Tuning the mean nearest-neighbour distance of AlGa6InN8 (P-42m) by biaxial strain in the (001) plane

The biaxial strain in the (001) plane is sought at which the mean nearest-neighbour distance of AlGa6InN8 (P-42m) comes to 1.9323 Å, to within 0.0010 Å. Runs use MACE-MPA-0+D3(BJ) with MACE. Calculations are available only at -2.4, -1.2, 0, +1.2 and +2.4 %.

The search begins at 0 % with a result of 1.9455 Å. So far the value is too high. It is known that stretching a crystal usually moves its atoms apart. Accordingly −1.2 % is tried next and yields 1.9394 Å. Drawing a straight line through the last two runs puts the target near −2.6 %. The closest available setting is −2.4 %, which gives 1.9329 Å. This is within the tolerance of the target, and the search ends after three runs.